**Selecting from crystals that contain molybdenum by their Drude plasma energies**

The search concerns 8 crystals that contain molybdenum, and the goal is a Drude plasma energy of 4.99 eV, within 0.10 eV. With r2SCAN in the unnamed code, the candidates are calculated one at a time. Earlier calculations give the Fermi velocity of each candidate, as listed in the following table.

```
candidate  structure  mean Fermi velocity (×10⁵ m/s)
Hf2Mo         I4/mmm                            3.60
Pd2Mo           Immm                            4.80
Nb2Mo         I4/mmm                            5.43
MoSiC2           R3m                            3.18
Ta3Mo          Fm-3m                            6.16
Ti2Mo         I4/mmm                            2.75
W3Mo           Fm-3m                            6.23
V2Mo          I4/mmm                            4.01
```

Within crystals that contain molybdenum, earlier results show the Drude plasma energy mostly rising as the Fermi velocity does, so that a higher Fermi velocity points to a higher Drude plasma energy. This guides the selection.

1. Calculated first, V2Mo has a Drude plasma energy of 6.95 eV.
2. This is too high, so a crystal with a lower Fermi velocity comes next: Ti2Mo, with 2.75 ×10⁵ m/s. It gives 5.04 eV.

Since this falls within the tolerance, the search is complete and this crystal is the answer.